Finding the strain along [11-20] under uniaxial stress for a target maximum zone-centre phonon frequency without LO shift in Mg3ZnO4 (R-3m)

Calculations with MACE-MPA-0 in MACE are used to find a suitable strain along [11-20] under uniaxial stress for Mg3ZnO4 (R-3m). The target is a maximum zone-centre phonon frequency without LO shift of 578.7 cm⁻¹. The tolerance is 0.4 cm⁻¹. Only the settings -1, -0.5, 0, +0.5 and +1 % are available for runs.

At +1 %, the first run gives 575.0 cm⁻¹. An extreme setting was used first. Its result is too low. This leaves the settings on one side only. The workflow selects +0.5 % from them and obtains 576.6 cm⁻¹. The linear estimate through the two latest points is -0.16 %. Rounded to an available setting, this is 0 %. The calculation there gives 578.5 cm⁻¹. This meets the tolerance. The workflow ends the search.